There are 10 crystals of space group Cmmm to choose from. We want one whose net spin moment per atom is 0.69 μB, within 0.05 μB, and we calculate one candidate at a time with PBE in VASP 6.6.1. Before these calculations, each structure had been relaxed with PBEsol. Earlier calculations give the density of states near the Fermi level of each candidate. The table below lists these values.

```
candidate  DOS within 0.2 eV of the Fermi level (states/eV per atom)
NbCrTe4                                                          0.7
NbCrSe4                                                          0.5
FeCuCl4                                                          0.7
FeCuH4                                                           0.4
TaCrO4                                                           0.1
NbCrS4                                                           0.5
Mn3Zn2Ag                                                         0.9
Cr4CN3                                                           0.8
FeCo                                                             0.9
Co2NiPt                                                          1.1
```

For crystals of space group Cmmm, earlier results suggest a pattern. Where the density of states near the Fermi level is higher, the net spin moment per atom is mostly larger as well. We let this guide the search.

1. The first candidate is NbCrS4, which gives 0.43 μB.
2. Too low. To bring the value up, we move to a higher density of states near the Fermi level. The next candidate is FeCuCl4 with 0.7 states/eV per atom, and it gives 0.72 μB.

This is within the tolerance of the target, so this crystal is the one we were looking for.